### Finding the strain along [1-100] under uniaxial stress that gives Li3Ag3Sn2 (R3m) a set transverse strain

The transverse strain of Li3Ag3Sn2 (R3m) depends on the strain along [1-100] under uniaxial stress. We look for the setting that gives 0.279 %, within 0.050 %. Each run uses r2SCAN in VASP. Our data set gives results at -1, -0.5, +0.5 and +1 % only.

At +0.5 % the calculation gives -0.311 %. Physics points the way here: a crystal that is stretched in one direction usually shrinks across it. With the value too low, we pick -0.5 %. The result is 0.289 %. The result is within the tolerance, so no further run is needed.